Finding the biaxial strain in the (0001) plane for a target density in Al3GaO6 (R-3)

The question is at which biaxial strain in the (0001) plane the density of Al3GaO6 (R-3) reaches 4.50 g/cm³, within 0.01 g/cm³. Calculations with PBEsol in VASP answer it. The only settings that can be computed are -2, -1, 0, +1 and +2 %.

At 0 %, the first run gives 4.63 g/cm³. The current value is too high. From physics, stretching a crystal usually lowers its density. The search therefore moves to +1 %. This run gives 4.56 g/cm³. By a linear estimate, the target lies at about +1.9 %. We take the nearest available setting, +2 %. The result is 4.50 g/cm³. The result lies within the tolerance. The search took three runs in total.